Which share of Pd replaced by Au yields the wanted entropy at 298 K for Pd (fcc)

At what share of Pd replaced by Au does Pd (fcc) have an entropy at 298 K of 48.15 J/(K·mol of atoms), within 0.60 J/(K·mol of atoms)? PBEsol runs in VASP are used to find out. At 0, 25, 50, 75 and 100 % a run is possible, and at no other setting.

Run one: 75 %, giving 43.50 J/(K·mol of atoms). That is too low. One run cannot show which way to go, so a second one follows at 50 %. It gives 40.10 J/(K·mol of atoms). The step made things worse. So the next run goes the opposite way, to 100 %, and returns 48.00 J/(K·mol of atoms). This lies within the tolerance. Done in three runs.